At which share of Ba replaced by Sr does the band gap of Ba2ScNbO6 (P4/mmm) reach 0.393 eV, within 0.010 eV? This was determined with LDA calculations in VASP 6.6.1. Structural relaxation had been carried out separately with PBE, prior to the calculations reported here. Only the settings 0, 25, 50, 75 and 100 % were accessible in the calculations.

The search begins at 100 %, where the result is 0.676 eV. Here the opening run sat at a limit of the range and came out too high. The search therefore turns to the remaining side, where 75 % gives 0.633 eV. A further step in the same direction, to 25 %, gives 0.501 eV. The last step went in the right direction but not far enough, so the next run is at 0 %, which gives 0.397 eV. That is close enough to 0.393 eV, and the search concludes after four runs.

The table below collects every run from the preceding text, in the order of execution.

```
share replaced (%)  band gap (eV)
100                         0.676
75                          0.633
25                          0.501
0                           0.397
```